**Cu2Ag3AuSn2 (Pm): biaxial strain in the (010) plane required for a target density**

The aim is the biaxial strain in the (010) plane that brings the density of Cu2Ag3AuSn2 (Pm) to 10.359 g/cm³, within 0.020 g/cm³. Calculations with PW91 in SIESTA answer this. Calculations are available only at -1.5, 0, +1.5 and +3 %.

At 0 %, the first run yields 10.241 g/cm³. The current value is too low, and stretching a crystal usually lowers its density. Accordingly, −1.5 % is tried next and yields 10.357 g/cm³. This lies within tolerance, so the search stops after two runs.